**Finding a crystal with a given band gap among crystals that contain lithium**

Among 10 crystals that contain lithium, I searched for one whose band gap is 1.305 eV to within 0.100 eV. Each candidate was calculated separately with PW91 in Elk. Before these calculations, I relaxed all structures with PBE. The table below lists the mean atomic mass of each candidate, which was already known.

```
candidate      structure  mean atomic mass (u)
LiBeP             P4/nmm                 15.64
LiMgSn      half-Heusler                 49.98
LiMgSb      half-Heusler                 51.00
KLi2AgF4             I-4                 29.61
LiMgBi      half-Heusler                 80.08
LiMgHg      half-Heusler                 77.28
LiAgF2             I-42d                 38.20
LiTi4CuAg2          P4mm                 59.71
LiMgP             P4/nmm                 20.74
Na4LiBr5          I4/mmm                 49.84
```

To choose among the candidates, I rely on earlier results for crystals that contain lithium, which show that those with a higher mean atomic mass mostly have a smaller band gap.

1. I started with LiMgP and obtained 1.571 eV.
2. The result is above the target. Next came KLi2AgF4, with a higher mean atomic mass of 29.61 u, which gave 2.662 eV.
3. Against the rule of thumb, KLi2AgF4 moved away from the target. Since the mean atomic mass does not decide everything, I carried on. To bring the value down, I picked LiMgSb, with a higher mean atomic mass (51.00 u), and got 0.000 eV.
4. The two latest results, joined by a straight line, point to a mean atomic mass of roughly 40.51 u. I chose LiAgF2, whose mean atomic mass of 38.20 u is closest, and got 1.346 eV.

This is the crystal the search was meant to find, and no further candidates need checking.